**Reaching a set in-plane stress in SiC (P6_3mc) by varying the biaxial strain in the (0001) plane**

I looked for the biaxial strain in the (0001) plane at which the in-plane stress of SiC (P6_3mc) hits -3.29 GPa (tolerance 0.70 GPa), using Vashishta in LAMMPS. Runs are only available at -1.5, -0.75, +0.75 and +1.5 %.

First run at -1.5 %, result -7.33 GPa. The value is too low, and since more stretching needs more tensile stress, the next run uses +0.75 %. It gives 3.30 GPa. Drawing a straight line through the last two results gives about -0.64 %. At -0.75 %, the closest setting, the result is -3.54 GPa. That meets the target of -3.29 GPa within the tolerance, so no further runs are needed.